One at a time, 14 films with (11-20) faces that contain phosphorus are calculated with PBEsol in VASP until one has an ionisation energy of 5.55 eV, within 0.03 eV. Before these calculations, each structure was relaxed using PBE. Each candidate has a known band gap from earlier calculations. They are as follows.

| candidate | crystal structure | film | band gap (eV) |
|---|---|---|---|
| InBP2(11-20) | R3m | 7.4 Å | 0.57 |
| AlIn4P5(11-20) | R3m | 4.1 Å | 1.88 |
| BP(11-20) | R-3m | 6.4 Å | 0.38 |
| GaIn2As2P(11-20) | P3m1 | 4.2 Å | 1.62 |
| Al2Ga3P5(11-20) | R3m | 7.8 Å | 1.26 |
| AlInP2(11-20) | R3m | 6.1 Å | 0.62 |
| ZnSiAsP(11-20) | R3m | 7.8 Å | 0.15 |
| CaCuP(11-20) | P6_3/mmc | 8.1 Å | 0.72 |
| AlBPN(11-20) | P3m1 | 11.1 Å | 1.46 |
| B2PN(11-20) | R3m | 8.7 Å | 0.18 |
| Al2GaIn2P5(11-20) | R3m | 6.0 Å | 0.62 |
| GaInP2(11-20) | P3m1 | 8.1 Å | 1.63 |
| ZnSnAsP(11-20) | R3m | 8.3 Å | 0.34 |
| Al2PN(11-20) | R3m | 8.7 Å | 0.71 |

Earlier results for films with (11-20) faces that contain phosphorus show that those with a larger band gap mostly have a higher ionisation energy. This guides the choice here, though the rule is drawn from films with (11-20) faces that contain phosphorus only.

ZnSiAsP(11-20) is calculated first and gives 4.99 eV. That is too low, so next comes a crystal with a larger band gap: CaCuP(11-20), at 0.72 eV. It gives 3.73 eV. Against the rule of thumb, CaCuP(11-20) ends up further from the target. Clearly band gap is not the only factor. The search goes on. Since the value is too low, AlIn4P5(11-20) is chosen for its larger band gap of 1.88 eV. Its result is 5.56 eV. This crystal is the one sought. The search is complete after three runs.